InCuTe2 (I-42d): finding the biaxial strain in the (110) plane that gives the wanted mean nearest-neighbour distance

The question is at which biaxial strain in the (110) plane the mean nearest-neighbour distance of InCuTe2 (I-42d) reaches 2.663 Å, within 0.001 Å. I answered it with calculations using PBE+D4 in CP2K. Runs were only possible at 0, +0.75, +1.5 and +2.25 %, so the answer is limited to those points.

Starting at 0 %, the result is 2.649 Å. So far the result is too low, and stretching a crystal usually moves its atoms apart. That points to +0.75 %, and running it gave 2.655 Å. Linearly, the last two runs point to about +1.75 %. I used +1.5 %, the nearest setting, and got 2.662 Å. That matches 2.663 Å within tolerance, so the search is done.